The task is to find, among 10 crystals that contain oxygen, one with a mean nearest-neighbour distance of 1.9610 Å ± 0.0100 Å. The candidates are calculated one after another with PBEsol in VASP.

The mean atomic mass of each candidate is known beforehand. The values are:

| candidate | mean atomic mass (u) |
|---|---|
| ZnO (P6_3/mmc) | 40.69 |
| SnSiO4 (R-3m) | 35.13 |
| ZrHfTiNbO8 (Pmmm) | 44.87 |
| Sc4Cu3AgO8 (R-3m) | 37.90 |
| Sr2FeBiO6 (Fm-3m) | 53.61 |
| Zn2CuAs2O8 (P-1) | 36.32 |
| ZnHgO2 (R3m) | 74.49 |
| ZnCuO2 (I-42d) | 40.23 |
| MgZn4O5 (R3m) | 36.58 |
| LiSiNO (Pca2_1) | 16.26 |

The choice is guided by a trend seen in earlier results for crystals that contain oxygen: where the mean atomic mass is higher, the mean nearest-neighbour distance is mostly larger.

The calculation for ZnHgO2, the first candidate, gives a mean nearest-neighbour distance of 2.0115 Å. Since the value exceeds the target, we turn to a crystal with a lower mean atomic mass, Sr2FeBiO6 (53.61 u). Its result is 2.0999 Å. Against the rule of thumb, Sr2FeBiO6 lies further from the target than the previous candidate. Factors other than the mean atomic mass also play a part. The search continues. A candidate with a lower mean atomic mass should bring the value down. The next one is Sc4Cu3AgO8, whose mean atomic mass is 37.90 u, and it gives 1.9235 Å. Linear estimate from the last two results: the target should lie at a mean atomic mass near 41.24 u. The closest remaining candidate is ZnO, with 40.69 u. Its result is 1.9751 Å. The last value is too high. Choosing a lower mean atomic mass leads to ZnCuO2, with a mean atomic mass of 40.23 u, which gives 1.9549 Å. The search ends here after five runs: this crystal meets the target.